Which of 10 films that contain indium has an ionisation energy of 6.6 eV, within 0.1 eV? The ionisation energy is calculated with PBE0@PBE in GPAW 26.7.0, one candidate at a time. Geometries: relaxed earlier with PBE. The band gap of each candidate, taken from earlier calculations, is listed below.

| candidate | crystal structure | film | band gap (eV) |
|---|---|---|---|
| In2SeS(100) | Pmn2_1 | 4.1 Å | 2.48 |
| Al2GaInN4(010) | Cm | 4.9 Å | 2.83 |
| GaInO3(0001) | R-3 | 14.3 Å | 3.77 |
| GaInP2(11-20) | R3m | 8.1 Å | 2.72 |
| AlGaIn2N4(11-20) | P3m1 | 6.7 Å | 2.58 |
| Al4InN5(10-10) | – | 14 Å, In at the surface | 2.43 |
| AlGa2InP4(010) | Cm | 9.9 Å | 2.41 |
| InAs(110) | – | 13 Å, As at the surface | 1.47 |
| GaInN2(11-20) | – | 7 Å, Ga at the surface | 2.44 |
| GaIn2N3(100) | Cmc2_1 | 15.6 Å | 1.82 |

Earlier results for films that contain indium show that those with a larger band gap mostly have a higher ionisation energy. This trend, which holds for films that contain indium, was used to guide the choice.

The first candidate is AlGa2InP4(010). Its ionisation energy comes out as 6.2 eV. Below target, hence a candidate with a larger band gap: GaInP2(11-20) (band gap 2.72 eV) gives 6.0 eV. Departure from the rule of thumb at GaInP2(11-20): the result moved away from the target. More than the band gap is involved. The search is continued. Since the result is too low, GaInO3(0001) follows, its band gap being larger at 3.77 eV. It gives 7.8 eV. A straight line through the last two results puts the target at a band gap of about 3.07 eV. Of those left, Al2GaInN4(010) comes nearest (2.83 eV) and gives 6.5 eV. With this result the search ends, since this crystal is the one being looked for.